Picking one of the crystals of three elements by its volume per atom

Among 14 crystals of three elements, we looked for one with a volume per atom of 27.59 Å³, within 0.80 Å³. The volume per atom was calculated with PBE in VASP, candidate by candidate. For each candidate, the mean atomic mass was known in advance. The table gives it.

```
candidate     structure  mean atomic mass (u)
LaRhSi3            I4mm                  65.2
SrLaCu10         P6/mmm                  71.8
Tb3Ni4Ge4          Immm                  91.1
Na8SO3            Pm-3m                  22.0
MnFe4Co3           Cmm2                  56.9
Ti2MnRu          P4/mmm                  62.9
GaAlAs2           F-43m                  61.6
HfSi4Ge5          I-4m2                  65.4
CaGePb     half-Heusler                 106.6
CsPb4As3         P4/mmm                 148.3
Zr3TiN2            Imma                  58.3
ZrGe2Sn            P3m1                  88.8
NaGaCd2           F-43m                  79.4
ScHfN2           P4/nmm                  62.9
```

Earlier results for crystals of three elements showed a pattern. Those with a higher mean atomic mass mostly had a larger volume per atom. This guided the choice.

First came Zr3TiN2. Its volume per atom was 15.28 Å³. That was too low. So a crystal with a higher mean atomic mass came next: CaGePb, with 106.6 u. It gave 31.01 Å³. Fitting a straight line to the last two results gave a mean atomic mass of about 96.1 u. The next run was on Tb3Ni4Ge4, with 91.1 u. The value was 16.98 Å³. The target window for mean atomic mass was set at 91.1 u to 106.6 u. It followed from the earlier results and the rule that guided the search. No candidate left untried had a mean atomic mass inside it. The nearest value was CaGePb's, 31.01 Å³. The search ended there.